At which pressure does the change in volume per atom of Ga2S3 (R-3m) reach −7.858 %, within 0.300 %? Calculations with r2SCAN+D3(BJ) in VASP answer this. The choice of setting is limited to 1.5, 3, 4.5 and 6 GPa.

At 3 GPa, the first run gives −5.695 %. Too high, and one run gives no direction. A second run follows at 1.5 GPa. It gives −3.321 %. A linear estimate from the last two runs gives about 4.4 GPa. The closest setting we can use is 4.5 GPa. The result is −7.657 %. This is within the tolerance of the target value. We stop here after three runs.

Here are all the runs, in the order in which they were made.

```
pressure (GPa)  change in volume (%)
3                             −5.695
1.5                           −3.321
4.5                           −7.657
```